Which biaxial strain in the (001) plane gives ReSeS (P-1) a mean nearest-neighbour distance of 2.4234 Å, within 0.0007 Å? To find out, we ran PET-OMat-S+D3(BJ) calculations in UPET 0.3.1 at several settings. We were able to run the calculations at -2, -1, 0, +1 and +2 %, and at no other settings.

The initial setting is 0 %, and it gives 2.4167 Å. With the value too low, the choice of the next setting follows from the fact that stretching a crystal usually moves its atoms apart. Accordingly, +1 % is tried next, and it yields 2.4200 Å.

Based on a linear estimate through the last two runs, the target should lie at about +2.0 %. At +2 %, the nearest available setting, the result is 2.4234 Å. The result is close enough to the target of 2.4234 Å, and the search stops after three runs.